Progress on matching a set elastic constant C12 among crystals that contain magnesium

We set out to find which of 12 crystals that contain magnesium has an elastic constant C12 of 93.50 GPa, within 2.00 GPa, calculating the elastic constant C12 with PET-MAD-S 1.6 in UPET 0.3.1 for one candidate at a time.

Previous calculations provide the volume per atom for all candidates, which are summarised in the table that follows.

| candidate | volume per atom (Å³) |
|---|---|
| Mg2HgTe2S (P3m1) | 30.566 |
| MgSiO3 (R-3c) | 10.475 |
| MgAl7 (R-3m) | 16.613 |
| Rb2MgF4 (I4/mmm) | 16.148 |
| K2Mg2SbP (P4mm) | 28.217 |
| MgZn4Te5 (I-4m2) | 29.476 |
| MgCuP (P4/nmm) | 14.878 |
| MgAl2Se4 (spinel) | 22.200 |
| Mg2CdTe2Se (P3m1) | 31.642 |
| MgCdHgS3 (P3m1) | 24.743 |
| LiMgAlF6 (P312) | 9.748 |
| La2MgCdAg4 (P4/mmm) | 23.318 |

The selection was guided by the trend seen earlier for crystals that contain magnesium, in which a larger volume per atom mostly comes with a lower elastic constant C12. Our starting point was MgAl2Se4, for which the calculation gave 59.41 GPa. This is too low, so we turned next to a crystal with a smaller volume per atom, namely MgSiO3, whose volume per atom is 10.475 Å³. It gave 93.34 GPa. With this result the sought crystal had been found, and no further candidates were examined.